We search 8 crystals that contain vanadium for one with a shear modulus of 117 GPa, within 3 GPa, computing candidates one by one with PET-OMAD-S in UPET 0.3.1.

From earlier calculations, the volume per atom of every candidate is already known:

```
candidate  structure  volume per atom (Å³)
VWPC             R3m                 11.86
VW2N3            R32                  9.55
TaV3           Fm-3m                 14.14
VWC2           P-6m2                 11.23
HfNbV2N4       P-6m2                  9.62
VAlB            Cmcm                 10.70
VSe          WC type                 14.83
Nb2V2WC5        R-3m                  9.96
```

Among crystals that contain vanadium, a larger volume per atom has mostly gone with a lower shear modulus in earlier results, and the search uses this as a guide. Starting from VWPC, the calculated shear modulus is 80 GPa. Too low. Moving to a smaller volume per atom, we try VAlB (10.70 Å³) and get 159 GPa. A straight line through the last two results puts the target at a volume per atom of about 11.32 Å³. Of the candidates left, VWC2 comes nearest with 11.23 Å³, and it gives 115 GPa. The search is therefore over: this crystal meets 117 GPa.